We search for the biaxial strain in the (100) plane that brings the in-plane stress of MgGeO3 (Cmcm) to 2.324 GPa, allowing 0.400 GPa, using TPSS in VASP. Calculations can be done at -1, -0.5, +0.5 and +1 % only, which sets the resolution of the answer.

The first run, at -0.5 %, gives -2.263 GPa. Setting +1 % is tried next and gives 4.201 GPa. The choice follows from the last result being too low, since more stretching needs more tensile stress. A linear estimate from the last two runs puts the target near +0.56 %. We run at +0.5 %, the closest available setting, and obtain 2.156 GPa. With this, the target is met and the search is complete.